The task was to set the biaxial strain in the (001) plane so that TaFeSb (half-Heusler) had an in-plane stress of 3.659 GPa, within 0.400 GPa. Calculations with PET-OMat-S in UPET answered it. We could run the calculations at -1, -0.5, +0.5 and +1 % and at no other settings.

A first run at +0.5 % came out at 1.755 GPa. The current value was too low. The next step followed from the fact that more stretching needs more tensile stress. We chose +1 %. It gave 3.518 GPa. The result was close enough to the target of 3.659 GPa. The search ended after two runs.